## Adjusting thickness of a hydrogen-capped film with (001) faces to obtain a given ionisation energy for Si2Ge (C2/c)

Using VASP with PBE, I determine at which thickness of a hydrogen-capped film with (001) faces the ionisation energy of Si2Ge (C2/c) is 4.710 eV, to within 0.010 eV. The set of settings I can compute is fixed to 6.5, 9.7, 12.9 and 16.2 Å, and no other setting can be checked.

I start at 12.9 Å. The result is 4.473 eV. Too low so far. Since a single point does not tell me the direction, I run at 16.2 Å as well and obtain 4.426 eV. The last step went the wrong way, so I go to 6.5 Å, on the other side. It gives 4.703 eV. This is within the tolerance, so I stop here.